# Picking a crystal by ionisation energy among films with (11-20) faces

Task: among 10 films with (11-20) faces, find one with an ionisation energy of 5.7 eV, within 0.1 eV. Each candidate is calculated separately with PBEsol in Quantum ESPRESSO 7.5.

Before starting, look at the band gap of the candidates, which earlier calculations provide:

| candidate | crystal structure | film | band gap (eV) |
|---|---|---|---|
| InSb(11-20) | wurtzite | 9.2 Å | 1.010 |
| SrCdF4(11-20) | R-3m | 7.9 Å | 4.007 |
| MgSnN2(11-20) | R3m | 3.4 Å | 1.192 |
| Cd2PCl(11-20) | P3m1 | 8.6 Å | 0.886 |
| GaIn4Sb2P3(11-20) | R3m | 6.4 Å | 0.368 |
| MgGaInO4(11-20) | R3m | 8.4 Å | 1.816 |
| BeO(11-20) | wurtzite | 10.8 Å | 6.069 |
| Al2CS(11-20) | P3m1 | 6.9 Å | 1.529 |
| NbSiC2(11-20) | P6_3mc | 6.4 Å | 0.490 |
| Al2SbP(11-20) | R3m | 14.4 Å | 0.279 |

Earlier results for films with (11-20) faces show that those with a larger band gap mostly have a higher ionisation energy, and this guides the choice. First, BeO(11-20) is calculated, giving 7.4 eV. The result is too high, so the search moves to a smaller band gap. For Al2CS(11-20), with 1.529 eV, the value is 4.9 eV. Too low. A larger band gap is needed, so SrCdF4(11-20) (4.007 eV) is next, giving 6.7 eV. Too high. A smaller band gap is needed, so MgGaInO4(11-20) (1.816 eV) is next, giving 6.0 eV. Here the search comes to an end without finding a suitable crystal. Based on the results and on the rule used to choose candidates, a band gap between 1.529 eV and 1.816 eV would be needed, but none of the untried candidates has one. For reference, the closest result was for MgGaInO4(11-20), at 6.0 eV.